# Screening crystals that contain lead for a target band gap

Target: a band gap of 1.196 eV, within 0.100 eV, among 10 crystals that contain lead. Candidates are calculated one at a time with HSE06 in the unnamed code. Formation energy from earlier calculations, by candidate:

```
candidate   structure  formation energy (eV/atom)
SiSnPb2O8        Immm                      -1.348
Pb6Te3SeS2       Pmmm                      -0.485
ScTaPb2O6       Fm-3m                      -2.398
PbSe        CsCl type                      -0.342
CdPb5S6          C2/m                      -0.572
Fe2PtPb         F-43m                       0.025
SnPb6Te7         R-3m                      -0.441
GePbP2          I-42d                       0.112
ScTaPb2O6        I4/m                      -2.412
HgPbSe2         P-4m2                      -0.316
```

Guide for the choice: in earlier results on crystals that contain lead, those with a higher formation energy mostly had a smaller band gap.

The search begins with PbSe, which gives 0.000 eV.

That is too low. Next comes a crystal with a lower formation energy: SiSnPb2O8, at -1.348 eV/atom. It gives 1.672 eV.

Above target. CdPb5S6, whose formation energy is higher at -0.572 eV/atom, gives 1.339 eV.

Too high. Next is Pb6Te3SeS2, with the higher formation energy of -0.485 eV/atom, giving 0.613 eV.

No remaining candidate has a formation energy between -0.572 eV/atom and -0.485 eV/atom, the range implied by the results so far and by the search rule. The search therefore ends without a match. Closest value: 1.339 eV, for CdPb5S6.